This search looked for a crystal among 8 crystals of space group R3m whose minimum direct gap was 2.915 eV to within 0.040 eV. Each candidate was calculated separately with WC in Quantum ESPRESSO. All structures used here had been relaxed beforehand with PBEsol.

The table below gives the known mean atomic mass of each candidate.

| candidate | mean atomic mass (u) |
|---|---|
| HfSiC2 | 57.65 |
| TiSiC2 | 24.99 |
| ZrSiC2 | 35.83 |
| Al2SbP | 51.67 |
| K3Li3AsP | 30.50 |
| K4HgCS | 57.29 |
| GaBP2 | 35.62 |
| MgAlGaO4 | 26.43 |

Among crystals of space group R3m, a higher mean atomic mass had mostly gone with a smaller minimum direct gap in earlier results, and the choice was guided by this.

The first candidate was GaBP2, with a minimum direct gap of 1.184 eV. Since the last result fell short of the target, MgAlGaO4 was tried next, as its mean atomic mass of 26.43 u was lower. It gave 2.894 eV. This crystal was accepted as the one sought, which ended the search.